### Search for a target formation energy among crystals of space group Cm

This section identifies which of 13 crystals of space group Cm has a formation energy of -2.9007 eV/atom, within 0.0600 eV/atom. The formation energy is calculated for one candidate at a time with vdW-DF-C09 in SIESTA 5.4.2. Each candidate's mean nearest-neighbour distance has been determined in earlier calculations. The values are as follows.

```
candidate    mean nearest-neighbour distance (Å)
LaTi2SbO6                                   2.04
YBi2SbS6                                    2.70
HfWN                                        2.12
Cd4HgTe5                                    2.80
ZrWN                                        2.12
TiWN                                        2.07
Ga7InAs3P5                                  2.41
YAl3P2N2                                    2.08
SiSn4Pb3                                    2.79
Ti2TeSe2S                                   2.52
SnPb                                        2.91
InSbTe2S                                    2.82
Ta3AlCo6Ir2                                 2.41
```

Earlier calculations on crystals of space group Cm indicate that mean nearest-neighbour distance and formation energy mostly rise together: a larger mean nearest-neighbour distance usually accompanies a higher formation energy. The candidates are chosen accordingly. Ga7InAs3P5 is taken first and gives -0.3205 eV/atom. This is too high, so a crystal with a smaller mean nearest-neighbour distance is taken next: LaTi2SbO6, whose mean nearest-neighbour distance is 2.04 Å. It gives -2.9316 eV/atom. With its result inside the tolerance, this crystal is the one sought, and no further candidates are examined.